Picking out one of the crystals of three elements by its maximum zone-centre phonon frequency without LO shift

We're looking among 11 crystals of three elements for one with a maximum zone-centre phonon frequency without LO shift of 325 cm⁻¹, give or take 30 cm⁻¹. Each candidate is calculated with PET-OMat-S in UPET, one after the other. What we already know for every candidate is the mean atomic mass, listed here.

```
candidate,mean atomic mass (u)
Sn7TeSe6 (C2/m),102.3
In2SbAs (R3m),106.6
LiInTe2 (R3m),94.2
Li2As2C (I4/mmm),35.1
Cr2CoPd (P4/mmm),67.3
TaNb4N5 (R-3m),62.3
Co4NiSi10 (Immm),38.4
Si3Ge4Sn3 (R3m),73.1
RuBiO3 (R3c),71.6
Si4GeC5 (R3m),24.5
KBS2 (R3m),28.5
```

For crystals of three elements, the mean atomic mass and the maximum zone-centre phonon frequency without LO shift have mostly moved in opposite directions in earlier results: a higher mean atomic mass, a lower maximum zone-centre phonon frequency without LO shift. That tells us where to look next. So we try KBS2 first, and the maximum zone-centre phonon frequency without LO shift is 901 cm⁻¹. The value is above the target, so we move to LiInTe2, with its higher mean atomic mass of 94.2 u. It gives 339 cm⁻¹. This is close enough to the target of 325 cm⁻¹, so the search can stop with this crystal.